The question here is at which strain along [100] under uniaxial stress the volume per atom of ZrS3 (P2_1/m) comes to 21.09 Å³, to within 0.03 Å³. Calculations with r2SCAN+D3(BJ) in the unnamed plane-wave code are used to find it. For this question, results are available only for -2, -1, 0, +1 and +2 %.

We start with 0 % and obtain 20.81 Å³.

We know that stretching a crystal usually gives it more volume. With the current value too low, this points to +2 % as the next setting, and the run there gives 21.10 Å³.

This value is close enough to the target, so the search is finished.